Runs with PBE+D3(BJ) in GPAW 26.7.0 are used to determine the biaxial strain in the (0001) plane at which HfS2 (CdI2 type) has a mean nearest-neighbour distance of 2.5587 Å, within 0.0020 Å. Results can only be obtained for -3, -1.5, 0, +1.5 and +3 %.

The search begins at 0 %, which gives 2.5413 Å. At this stage the result is too low. It is known that stretching a crystal usually moves its atoms apart, so the search moved to +3 %, which gave 2.5644 Å. The target lies between the results at 0 % and +3 %, so the next run is at +1.5 %, between the two. It gives 2.5528 Å. No setting meets the tolerance. The target of 2.5587 Å lies between the results for the neighbouring settings +1.5 % and +3 %, but neither is close enough. The nearer is +3 %, with 2.5644 Å, and a straight line between the two results reaches the target at about +2.3 %.